# Search among crystals of space group R3 for a target transverse speed of sound

Which of 11 crystals of space group R3 has a transverse speed of sound of 4.222 km/s, within 0.070 km/s? The transverse speed of sound is calculated with SevenNet-0+D3(BJ) in SevenNet, one candidate at a time. Known values of the mean nearest-neighbour distance, from previous calculations, for all candidates:

```
candidate      mean nearest-neighbour distance (Å)
Mg2TiSiO6                                   1.8614
ScAl2InO6                                   1.9266
AlIn3O6                                     2.0076
MgCdGeSnO6                                  1.9899
Al3InO6                                     1.8985
Sr2CaGa3Ge3H3                               2.1157
Mg2ZrSiO6                                   1.8863
Y2AlGaO6                                    1.9757
Zn2SiSnO6                                   1.8854
MgZnSn2O6                                   2.0496
Mg2HfSiO6                                   1.8866
```

Among crystals of space group R3, a larger mean nearest-neighbour distance has mostly gone with a lower transverse speed of sound in earlier results. The search uses this as a guide.

First, Sr2CaGa3Ge3H3 is calculated. Result: 1.803 km/s. This is too low, so the next candidate has a smaller mean nearest-neighbour distance: Al3InO6, with 1.8985 Å. It gives 4.463 km/s. By a linear estimate, the target corresponds to a mean nearest-neighbour distance of about 1.9182 Å. Among the remaining crystals, ScAl2InO6 at 1.9266 Å is closest. It gives 4.224 km/s. The crystal meets the criterion, so no further candidate is needed. Total: three runs.